## Band gap among crystals of space group C222

Which of 12 crystals of space group C222 has a band gap of 5.97 eV, within 0.20 eV? The band gap is calculated with AM05 in VASP, one candidate at a time. Structural relaxation was done separately, with PBE, before these calculations. Each candidate's mean atomic mass is known beforehand and is given here.

| candidate | mean atomic mass (u) |
|---|---|
| HfSi2O6 | 36.74 |
| Si2GeO6 | 24.98 |
| Sc4GeSnTe8 | 99.43 |
| AuHgPb8 | 205.52 |
| CdAuPb8 | 196.70 |
| Si2SnO6 | 30.10 |
| Si2GeS6 | 35.68 |
| TiSi2O6 | 22.23 |
| TiSn3O8 | 44.33 |
| ZrSi2O6 | 27.04 |
| Ti3SnO8 | 32.53 |
| Si2CO6 | 18.24 |

Among crystals of space group C222, a higher mean atomic mass has mostly gone with a smaller band gap in earlier results, and the search uses this as a guide.

1. The search begins with CdAuPb8. Its band gap is 0.00 eV.
2. The result falls short of the target. The next candidate therefore has a lower mean atomic mass: Si2CO6 (18.24 u), which gives 5.85 eV.

The target of 5.97 eV is met by Si2CO6, with 5.85 eV. The search took two runs.